The goal is a volume per atom of 21.34 Å³ for CeAlGe (I4_1md), within 0.03 Å³. We change the strain along [100] under uniaxial stress and calculate the volume per atom with PBEsol, using GPAW. Pick the setting from this list: -3, -1.5, 0, +1.5 and +3 %. Other values cannot be run.

We start at 0 %. The result is 21.58 Å³. The value so far is too high. Since stretching a crystal usually gives it more volume, we move to -1.5 %. It gives 21.46 Å³. A straight line through the last two runs reaches the target at about -3.0 %. The nearest available setting is -3 %. It gives 21.34 Å³. This is within the tolerance, so the search ends.